We want to find the pressure at which the minimum optical phonon frequency of LaNbO4 (I4_1/a) comes to 67.84 cm⁻¹, to within 0.50 cm⁻¹, using PET-MAD-S 1.6 calculations in UPET. The available settings are 0, 3, 6 and 9 GPa, and any answer must come from this list.

Our first calculation was done at 0 GPa. It gives 78.39 cm⁻¹. The first run already used the setting at the end of the range, and its value came out too high. Only settings on one side remain, so the next run used 6 GPa, which gave 70.68 cm⁻¹. A linear estimate from the two most recent runs gives about 8.2 GPa. The nearest available setting is 9 GPa, which yields 67.68 cm⁻¹. This result is inside the tolerance, so the search is complete.